**Adjusting biaxial strain in the (0001) plane to reach a chosen mean nearest-neighbour distance in AlBAsN (R3m)**

Calculations with PBEsol in VASP were used to find the biaxial strain in the (0001) plane that brought the mean nearest-neighbour distance of AlBAsN (R3m) to 1.780 Å, within 0.001 Å. Runs were possible only at -2.25, -1.5, -0.75 and 0 %.

The series began at -2.25 %, with a result of 1.773 Å. Result too low. Because stretching a crystal usually moves its atoms apart, the search moved to -0.75 %, which returned 1.786 Å. The last two results, joined by a straight line, put the target near -1.44 %. The next run was at -1.5 %, the closest available, and gave 1.780 Å. That met the target within the tolerance. The search was closed after three runs.